The question is which of 15 films with (111) faces has a surface energy of 2.00 J/m², within 0.04 J/m². The surface energy is calculated with EAM in LAMMPS, one candidate at a time. The table below lists the mean nearest-neighbour distance of each candidate. These values come from earlier calculations.

```
candidate   crystal structure    film  mean nearest-neighbour distance (Å)
AgPt3(111)         Cu3Au type   6.8 Å                                2.692
Fe(111)                   bcc   8.2 Å                                2.449
Al2Cu(111)       antifluorite   9.9 Å                                2.444
Au3Pd(111)         Cu3Au type   4.7 Å                                2.719
Cu(111)                   fcc   8.2 Å                                2.529
AuPd3(111)         Cu3Au type   4.5 Å                                2.692
TaCo3(111)         Cu3Au type   4.2 Å                                2.510
Pt(111)                   fcc  13.6 Å                                2.712
Ag3Pt(111)         Cu3Au type   4.6 Å                                2.684
Co3Ag(111)         Cu3Au type   6.4 Å                                2.548
Ag(111)                   fcc  18.7 Å                                2.879
Pd(111)                   fcc   6.8 Å                                2.695
AlCu3(111)         Cu3Au type   4.3 Å                                2.523
Ag3Au(111)         Cu3Au type   4.8 Å                                2.759
FeCo3(111)         Cu3Au type   8.0 Å                                2.487
```

Among films with (111) faces, a larger mean nearest-neighbour distance usually goes with a lower surface energy. The search uses this to pick the next candidate.

The first candidate is Au3Pd(111). Its surface energy comes out as 1.03 J/m².

The result is below the target. The next candidate should have a smaller mean nearest-neighbour distance. That is Fe(111), at 2.449 Å, which gives 2.00 J/m².

This matches the target of 2.00 J/m² within the tolerance. The search ends with this crystal.